Among 10 films that contain oxygen, one was sought with an electron affinity of 3.51 eV, within 0.20 eV. The PBEsol calculations, run in GPAW, took one candidate at a time. The band gap of the candidates had been calculated before, and the values appear in the table below.

```
candidate	crystal structure	film	band gap (eV)
CaSO4(001)	Cmcm	10.5 Å	5.556
Ge2SnO6(001)	C2/c	8.0 Å	1.063
GeSnO4(100)	–	10 Å, O at the surface	0.648
MgTa2O6(100)	P4_2/mnm	4.7 Å	3.359
In2O3(0001)	R-3c	12.1 Å	1.299
Bi2SO2(101)	I4/mmm	3.6 Å	1.756
Y2HfO5(001)	Cmcm	10.8 Å	3.177
VSnO4(100)	Cmmm	6.5 Å	0.386
CaSnO3(0001)	R-3	20.3 Å	3.040
AgAsO2(001)	C2	18.9 Å	2.229
```

This rule held for films that contain oxygen in earlier results: those with a larger band gap mostly had a smaller electron affinity. It shaped the order of the search.

The first candidate was AgAsO2(001), with an electron affinity of 2.95 eV.

That was too low, so the next candidate had a smaller band gap: Bi2SO2(101), with 1.756 eV. It gave 3.19 eV.

Fitting a straight line to the two latest results gave a band gap of about 1.125 eV. The nearest remaining candidate, Ge2SnO6(001) with 1.063 eV, yielded 6.00 eV.

A straight line through the last two results put the target at a band gap of about 1.677 eV. Of the remaining candidates, In2O3(0001) came nearest, with 1.299 eV, and it gave 5.09 eV.

That was where the search stopped. Both the earlier results and the guiding rule pointed to a band gap between 1.299 eV and 1.756 eV, but none of the remaining candidates sat in that window. Bi2SO2(101) had come closest, at 3.19 eV.